Question: which biaxial strain in the (0001) plane brings the mean nearest-neighbour distance of ZnCdSeS (P3m1) to 2.4186 Å, within 0.0010 Å? We use Stillinger-Weber calculations in LAMMPS 22 Jul 2025 to find out. Only the settings -1, 0, +1 and +2 % can be used for the runs.

At 0 %, the first run gives 2.4271 Å.

With −1 % we get 2.4192 Å. We chose this setting because the last value was too high and stretching a crystal usually moves its atoms apart. The result is within the tolerance. The search is done.